Goal: find the biaxial strain in the (010) plane that brings the minimum direct gap of Zn2Al3GaO8 (Cm) to 2.713 eV within 0.010 eV, using LDA calculations in Quantum ESPRESSO 7.5. The settings open to me are -4.5, -3, -1.5 and 0 %. Nothing in between can be run.

Starting point: 0 %, with a result of 2.475 eV.

I began at one end of the available settings. The value was too low, so the only settings left to try were on one side, and I continued with −1.5 %. It gave 2.545 eV.

The straight line through the last two results meets the target at about −5.1 %. At −4.5 %, the closest setting, the result is 2.709 eV.

That is within tolerance, so I stopped there.

The complete run log, in order of execution, is as follows.

```
strain (%)  minimum direct gap (eV)
0                             2.475
−1.5                          2.545
−4.5                          2.709
```